With MACE-MPA-0 in MACE 0.3.16, 14 crystals that contain cadmium are calculated one at a time until a volume per atom within 0.60 Å³ of 22.42 Å³ is found.

The candidates with their known mean atomic mass are as follows.

\begin{tabular}{lrr}
\hline
candidate & structure & mean atomic mass (u) \\
\hline
ZrCdO3 & R3c & 50 \\
YCd4SbSO3 & P4mm & 74 \\
Zn3CdSe2S2 & R3m & 66 \\
NaGaCd2 & F-43m & 79 \\
CsRbY2Cd2N4 & P222 & 68 \\
MgCd & Pmma & 68 \\
Mg3Cd2O5 & R-3m & 38 \\
Mg2Cd6Se5S3 & Cm & 76 \\
CdPbH4 & P4/mmm & 54 \\
Mg2CdO3 & Cm & 35 \\
CdSi2PbO7 & C2 & 44 \\
MgCd5O6 & P31m & 57 \\
Zn2Cd2Te2SeS & Pmm2 & 90 \\
Cd3HgO4 & Pm-3m & 75 \\
\hline
\end{tabular}

Within crystals that contain cadmium, the mean atomic mass and the volume per atom have so far tended to rise together, those with a higher mean atomic mass mostly having a larger volume per atom. This informs the selection.

First to be calculated is MgCd, with 21.51 Å³. Below target. Next: YCd4SbSO3, higher mean atomic mass (74 u). Result: 20.05 Å³. The outcome for YCd4SbSO3 runs counter to the expected tendency. Clearly more than the mean atomic mass matters here. The search is continued. Since the value lies below the target, NaGaCd2 is chosen for its higher mean atomic mass of 79 u. Its result is 22.63 Å³. This crystal meets the target of 22.42 Å³, which concludes the search after three runs.